## SrTiO3 (I4/mcm): adjusting biaxial strain in the (001) plane to reach a given mean nearest-neighbour distance

At what biaxial strain in the (001) plane does SrTiO3 (I4/mcm) have a mean nearest-neighbour distance of 2.0754 Å, to within 0.0020 Å? I find out with calculations in UPET, using PET-OMat-S. I can only run calculations at the following settings: -3.6, -2.4, -1.2 and 0 %.

The run at 0 % comes first and gives 2.1123 Å. The value so far is too high. Since stretching a crystal usually moves its atoms apart, I move to -2.4 %, which gives 2.0860 Å. A linear estimate from the last two runs puts the target near -3.4 %. I run at -3.6 %, the closest available setting, and get 2.0753 Å. This is within the tolerance, so I stop here.